## The mean nearest-neighbour distance of ReO3 (ReO3 type) as a function of biaxial strain in the (111) plane

The aim was to find the biaxial strain in the (111) plane at which the mean nearest-neighbour distance of ReO3 (ReO3 type) came to 1.8636 Å, within 0.0007 Å. The runs used PBEsol in the unnamed plane-wave code. Only a fixed set of settings was available for the simulations: -3, -2, -1 and 0 %.

The initial run was made at -3 % and gave 1.8596 Å. The value so far was too low. Since stretching a crystal usually moves its atoms apart, the next run used -2 %, which gave 1.8640 Å. This matched 1.8636 Å closely enough, and the search was complete. Interpolated from the runs, the setting for exactly 1.8636 Å came out at about -2.09 %.